Selection of a crystal with a specified mean nearest-neighbour distance from crystals of space group R-3m that contain phosphorus

It was to be determined which of 9 crystals of space group R-3m that contain phosphorus has a mean nearest-neighbour distance of 2.35 Å within 0.03 Å. Candidates were calculated one after the other using GPAW at the r2SCAN+D3(BJ) level.

The table below gives the previously known mean atomic mass of each candidate.

| candidate | mean atomic mass (u) |
|---|---|
| GaP | 50.35 |
| SiP | 29.53 |
| SnP | 74.84 |
| GeP | 51.80 |
| P | 30.97 |
| Ca2P | 37.04 |
| Ba2P | 101.88 |
| Li9PN2 | 10.12 |
| B4PN3 | 14.53 |

Since, for crystals of space group R-3m that contain phosphorus, a higher mean atomic mass has mostly been accompanied by a larger mean nearest-neighbour distance in earlier results, candidates are chosen with this in view.

The calculations began with SnP, whose mean nearest-neighbour distance came out as 2.53 Å.

The value exceeds the target. Accordingly, GeP, whose mean atomic mass is lower at 51.80 u, was calculated next and yielded 2.34 Å.

This crystal is therefore the one that was sought, and the search is ended.